# The density of ZrS2 (CdI2 type) as a function of the biaxial strain in the (0001) plane

This search aims to find the biaxial strain in the (0001) plane at which ZrS2 (CdI2 type) attains a density of 4.111 g/cm³, to within 0.008 g/cm³, using PBE+D3(BJ) calculations in VASP 6.6.1. Runs were possible at -2.4, -1.6, -0.8 and 0 % and at no other settings, which limits the question to these points.

We begin at 0 %, which yields 3.946 g/cm³. The value so far was too low. Because stretching a crystal usually lowers its density, the next run used −1.6 %, which gave 4.052 g/cm³. From the last two runs, a linear estimate puts the target at roughly −2.49 %. At −2.4 %, the closest setting available, the result is 4.107 g/cm³. This meets the target of 4.111 g/cm³ within the tolerance, and the search stops.